At which biaxial strain in the (0001) plane does SiSn3O8 (R-3) reach a strain normal to the plane of -0.25 %, within 0.05 %? We settle this with PBEsol calculations done in VASP 6.6.1. The calculations can be done at -1, -0.5, +0.5 and +1 % and at no other settings.

A first run at +1 % yields -0.51 %.

Our current value was too low. Physics helps here: a crystal that is stretched in a plane usually gets thinner across it. That fixes the side of the next setting, +0.5 %, and the run there gave -0.26 %. That result falls inside the tolerance, and the search ends after two runs.